**Finding the strain along [100] under uniaxial stress that gives FeCo2Sn3 (Cmmm) the wanted volume per atom**

The goal is a volume per atom of 16.681 Å³ for FeCo2Sn3 (Cmmm), with a tolerance of 0.008 Å³, and the setting we vary is the strain along [100] under uniaxial stress. Each run is a PBEsol calculation in VASP 6.6.1. Runs exist for -1, -0.5, 0, +0.5 and +1 %. Those are the only settings we can pick from.

We start at 0 % and get 16.606 Å³. The current value is too low. It is known that stretching a crystal usually gives it more volume. Following that, the next setting is +1 %, with a result of 16.686 Å³. That meets the target of 16.681 Å³ within the tolerance. The search took two runs in total.